The goal is an elastic constant C12 of 77 GPa, within 3 GPa, among 15 crystals with the antifluorite structure. Each candidate is calculated in turn, using PET-OMat-S in UPET 0.3.1. Earlier calculations give the mean nearest-neighbour distance of each candidate, listed below.

<table>
<tr><th>candidate</th><th>mean nearest-neighbour distance (Å)</th></tr>
<tr><td>Mg2Pt</td><td>2.7207</td></tr>
<tr><td>Co2P</td><td>2.2321</td></tr>
<tr><td>Mg2Si</td><td>2.7567</td></tr>
<tr><td>Ga2Pt</td><td>2.6069</td></tr>
<tr><td>In2Pt</td><td>2.8003</td></tr>
<tr><td>In2Pb</td><td>3.2191</td></tr>
<tr><td>Cu2C</td><td>2.1534</td></tr>
<tr><td>In2Si</td><td>2.9377</td></tr>
<tr><td>Al2Pt</td><td>2.5801</td></tr>
<tr><td>Al2Au</td><td>2.6198</td></tr>
<tr><td>Cd2Pt</td><td>2.7995</td></tr>
<tr><td>Cd2Ge</td><td>2.8654</td></tr>
<tr><td>In2Au</td><td>2.8782</td></tr>
<tr><td>Pd2Si</td><td>2.4795</td></tr>
<tr><td>In2Ir</td><td>2.7812</td></tr>
</table>

Among crystals with the antifluorite structure, a larger mean nearest-neighbour distance has mostly gone with a lower elastic constant C12 in earlier results, and the search uses this as a guide.

The first candidate is In2Si, with an elastic constant C12 of 45 GPa. Below target, so we choose a smaller mean nearest-neighbour distance. Mg2Pt (2.7207 Å) gives 59 GPa. A straight line through the last two results puts the target at a mean nearest-neighbour distance of about 2.4417 Å. Of the candidates left, Pd2Si comes nearest with 2.4795 Å, and it gives 138 GPa. The linear estimate from the last two results is a mean nearest-neighbour distance of about 2.6657 Å. Al2Au, with 2.6198 Å, is nearest among those left and gives 78 GPa. Here the search ends, since this is the crystal that was looked for.